The question is at which share of Al replaced by Ga the longitudinal speed of sound of AlAs (rock salt) reaches 5.233 km/s, within 0.060 km/s. This is answered by calculations with PET-OMat-S in UPET 0.3.1. The available settings are limited to 0, 25, 50, 75 and 100 %.

Starting at 25 %, the result is 5.115 km/s.

The value is below the target. Since a single run does not show which way to go, a second one was made at 0 %, giving 5.273 km/s.

With this, the tolerance is satisfied and the search was stopped.